## Adjusting the strain along [0001] under uniaxial stress to set the mean nearest-neighbour distance of Cd5Hg3SeS7 (R3m)

The question here is which strain along [0001] under uniaxial stress brings the mean nearest-neighbour distance of Cd5Hg3SeS7 (R3m) to 2.5975 Å within 0.0009 Å, and we address it with PBE in VASP. Runs were possible at 0, +1.5, +3 and +4.5 % and at no other settings, which limits the question to these points.

A first calculation at 0 % gives 2.5852 Å. The value so far was too low. Because stretching a crystal usually moves its atoms apart, the next run used +1.5 %, which gave 2.5924 Å. A straight line through the last two runs reaches the target at about +2.6 %. The nearest available setting is +3 %, which gives 2.5974 Å. This meets the target of 2.5975 Å within the tolerance, and the search stops.

The table below lists every run described above, in the order in which it was made.

| strain (%) | mean nearest-neighbour distance (Å) |
|---|---|
| 0 | 2.5852 |
| 1.5 | 2.5924 |
| 3 | 2.5974 |